Screening crystals of space group Cmc2_1 for their bulk modulus

The task here is to find, among 14 crystals of space group Cmc2_1, a crystal whose bulk modulus is 71 GPa within 7 GPa. Each candidate is calculated in turn with PBEsol in VASP. The table below lists the volume per atom of each candidate, as known from earlier calculations.

```
candidate	volume per atom (Å³)
RbKS3	27.54
Cs2Se3	35.98
B3P2N	9.44
Ba2PbAs2	33.28
CsKS3	29.53
Cs2S3	33.12
BaCa2As2	30.31
Al3P2N	16.33
CdHg2SeS2	26.40
Al3SbAs2	24.86
Si2SnC3	11.92
CsRbS3	30.97
Cs2Te3	42.59
Cu2SiO3	11.78
```

To guide the choice, we rely on earlier results for crystals of space group Cmc2_1: in these, a larger volume per atom is mostly found together with a lower bulk modulus. The search opens with BaCa2As2, which gives 39 GPa. This is too low, so the next candidate should have a smaller volume per atom. We take Al3SbAs2, with a volume per atom of 24.86 Å³, and obtain 65 GPa. This value lies within the tolerance of the target, so this crystal is the one we were looking for.